Among 9 films with (10-11) faces that contain oxygen, a crystal with an electron affinity of 6.5 eV is sought, within a tolerance of 0.1 eV. Each candidate is calculated in turn, with HSE06 in the unnamed code. For each candidate, the mean nearest-neighbour distance is available from earlier work and is summarised here.

| candidate | crystal structure | film | mean nearest-neighbour distance (Å) |
|---|---|---|---|
| SrTa2O6(10-11) | P-31m | 10.4 Å | 1.967 |
| GeO2(10-11) | P3_121 | 13.8 Å | 1.708 |
| MgGeO3(10-11) | R-3 | 4.1 Å | 1.885 |
| CaSnO3(10-11) | R-3 | 13.6 Å | 2.068 |
| ZnGeO3(10-11) | R-3 | 12.4 Å | 1.840 |
| TiZnO3(10-11) | R-3 | 12.5 Å | 1.865 |
| Sc6TeO12(10-11) | R-3 | 11.8 Å | 1.952 |
| CoAs2O6(10-11) | P-31m | 6.1 Å | 1.793 |
| ZrGe2O6(10-11) | P-31m | 12.4 Å | 1.863 |

Among films with (10-11) faces that contain oxygen, a larger mean nearest-neighbour distance has in earlier results mostly gone with a smaller electron affinity, and the selection is made accordingly.

1. The first calculation, for CaSnO3(10-11), yielded 2.3 eV.
2. Too low. Following the rule of thumb, CoAs2O6(10-11) was chosen next for its smaller mean nearest-neighbour distance of 1.793 Å, and it gave 4.6 eV.
3. As the value is too low, the search moved to a smaller mean nearest-neighbour distance, choosing GeO2(10-11) (1.708 Å). The calculation gave 6.5 eV.

The result matches the target of 6.5 eV, so this is the crystal that was looked for. The search took three runs.